Search among crystals that contain molybdenum for a given density

Goal: a density of 5.9 g/cm³, within 0.3 g/cm³, among 13 crystals that contain molybdenum. One candidate per run, calculated with GFN1-xTB in tblite. The mean atomic mass is available for all candidates beforehand:

```
candidate,structure,mean atomic mass (u)
NbWMo2S8,Imm2,60.4
WMoSe4,C2/m,99.3
ZrTi2MoS8,C2/m,44.9
TaMo3Se2S6,Pm,68.3
W3MoS8,Cm,75.3
TaW2MoS8,P-6m2,75.1
NbMo3Se8,Pmm2,84.4
WMo3Se8,P-6m2,92.0
NbWMo2S8,P-6m2,60.4
W2Mo2Se3S5,P3m1,79.7
TaW12Mo,P-1,177.4
NbMoS4,P2/m,52.8
Ru9Mo,P-6m2,100.6
```

In earlier results on crystals that contain molybdenum, mean atomic masses and densities mostly rise together, a higher mean atomic mass going with a higher density. The search relies on this. Run 1: NbMoS4, giving 5.2 g/cm³. To raise the result, NbWMo2S8 (Imm2) is tried, with a higher mean atomic mass of 60.4 u. It gives 5.9 g/cm³. This crystal is the match, found after two runs.